Finding the strain along [010] under uniaxial stress that gives NaNO2 (Imm2) the wanted mean nearest-neighbour distance

To find the strain along [010] under uniaxial stress for which the mean nearest-neighbour distance of NaNO2 (Imm2) equals 1.586 Å within 0.001 Å, we run a series of PBE calculations in VASP 6.6.1. The choice is restricted to the settings -1, 0, +1 and +2 %, since runs are possible at these values only.

Our first run is at 0 % and gives 1.584 Å. So far the value is too low. Since stretching a crystal usually moves its atoms apart, the next run moves to the side that this points to, with +2 %, and gives 1.590 Å. A straight line through the last two runs reaches the target at about +0.7 %. The nearest available setting is +1 %, which gives 1.587 Å. That is within the tolerance, so the search stops here.